We want the share of P replaced by As at which SiP2O7 (P2_1/c) has a lattice parameter b of 7.331 Å, give or take 0.020 Å. To find it we run MACE-MPA-0 calculations with MACE. Keep in mind, though, that runs are possible at 0, 25, 50, 75 and 100 % and nowhere in between.

Beginning at 50 %, the result is 7.410 Å. Too high, but one run alone doesn't show the direction, so we try 25 % next and get 7.337 Å. That is close enough, and with two runs made the search is finished.